# The mean nearest-neighbour distance of crystals that contain germanium and the search for a match

Among 11 crystals that contain germanium, we seek one whose mean nearest-neighbour distance is 2.34 Å, within 0.02 Å. Calculations with PBE in CP2K 2026.2 check the candidates one at a time.

The mean atomic mass of every candidate is already known. The table lists it.

```
candidate,structure,mean atomic mass (u)
TaNiSi2Ge2,F222,74
ZrHfTi2Ge4,Pmm2,82
Zr2GeSnO8,I-42m,42
Ge2SnTe2Se,Cm,100
Ge5Se4S,R-3m,71
TiGe2,I4/mmm,64
HfTiCu2Ge2,Cmmm,83
NiRuGe4,R-3m,75
Si3Ge,R3m,39
Ge3Sn2Te5,C2/m,109
Si3Ge4Pb,Cm,73
```

Earlier results for crystals that contain germanium show a pattern. Those with a higher mean atomic mass mostly have a larger mean nearest-neighbour distance. This guides the choice of the next candidate.

For Zr2GeSnO8, the first candidate, the mean nearest-neighbour distance is 1.97 Å.

That is too low. So the next crystal should have a higher mean atomic mass. We pick Ge5Se4S, with 71 u. It gives 2.81 Å.

Too high. TiGe2 has a lower mean atomic mass, namely 64 u, so it comes next. It gives 2.78 Å.

So the search comes up empty. The wanted mean atomic mass should sit between 42 u and 64 u. That follows from the results so far and from the rule that guided the search. But none of the remaining candidates lies in that range. The closest was Zr2GeSnO8, with 1.97 Å.